There are 9 candidates, all crystals of space group P6_3/mmc that contain oxygen. The goal is a density of 1.954 g/cm³, with a tolerance of 0.200 g/cm³. Calculations use AM05 in VASP 6.6.1, one crystal at a time. The table below gives the known mean atomic mass of each candidate.

```
candidate	mean atomic mass (u)
SiO2	20
AlCuO2	31
TiO2	27
SnO2	50
VCuO2	37
TlCuO2	75
GaCuO2	41
CuScO2	35
InCuO2	53
```

Earlier results for crystals of space group P6_3/mmc that contain oxygen show a trend. Those with a higher mean atomic mass mostly have a higher density. This guides the choice.

SnO2 is calculated first. It gives 2.893 g/cm³. Too high. GaCuO2, with a lower mean atomic mass of 41 u, comes next. It yields 6.258 g/cm³. The rule of thumb fails for GaCuO2. The result moved away from the target. The mean atomic mass is only a partial guide. To bring the value down I chose SiO2, with a lower mean atomic mass (20 u). It gives 1.939 g/cm³. The result matches 1.954 g/cm³. This crystal is the answer.